Here the task is to find which biaxial strain in the (0001) plane gives AlGaO3 (R3) a band gap of 3.5 eV, within 0.1 eV, and PBEsol calculations in ABINIT do the work. What we have to work with is a fixed set of settings, namely 0, +1, +2 and +3 %.

First we try 0 %. That gives 3.9 eV. The first run lay at the limit of the available settings, and its value is too high. Of the settings left, +2 % is taken next. The result is 3.5 eV. This lands close enough to 3.5 eV, so we are done after two runs.